Calculations with optB88-vdW in VASP were used to determine at which pressure the lattice parameter a of CaSe (rock salt) came to 5.8501 Å, within 0.0100 Å. Runs were possible at 0, 1.5, 3 and 6 GPa and at no intermediate or further settings.

The search began at 1.5 GPa, which gave 5.8728 Å. At this stage the result was too high. It is known that pressure usually shortens the lattice parameters, so the search moved to 3 GPa. There the value was 5.8245 Å. The target of 5.8501 Å lay between the results for 1.5 GPa and 3 GPa, which were neighbouring settings, but neither result was within the tolerance. The closer of the two was 1.5 GPa, with 5.8728 Å. A straight line between the two results reached the target at about 2.2 GPa.